Search over the biaxial strain in the (0001) plane for a target mean nearest-neighbour distance in ZrHfTiN3 (P3m1)

Calculations with PET-OMat-S (UPET) are used to find the biaxial strain in the (0001) plane that brings the mean nearest-neighbour distance of ZrHfTiN3 (P3m1) to 2.2179 Å, within 0.0010 Å. Calculations are available only at the following settings: -1.5, -0.75, 0, +0.75 and +1.5 %.

Starting at 0 %, the calculation returns 2.2112 Å. It is known that stretching a crystal usually moves its atoms apart. As the value so far is too low, the search moves to +1.5 %, which gives 2.2233 Å.

A straight line through the last two runs reaches the target at about +0.83 %. The nearest available setting, +0.75 %, gives 2.2175 Å. With this result inside the tolerance, the search concludes after three runs.